This section determines the strain along [100] under uniaxial stress at which KNa2S3 (Amm2) has a volume per atom of 24.98 Å³, to within 0.01 Å³, using PET-OMAD-S calculations in UPET. Only a fixed set of settings could be run, namely 0, +0.75, +1.5 and +2.25 %.

A first run at 0 % resulted in 24.71 Å³.

It is known that stretching a crystal usually gives it more volume. Because the current value was too low, this pointed to +0.75 % as the next setting, and the run there gave 24.80 Å³.

From a straight line through the previous two runs, I estimated about +2.25 %. The nearest setting available was +2.25 %, where the value came out as 24.98 Å³.

With this value inside the tolerance, I ended the search, having made three runs.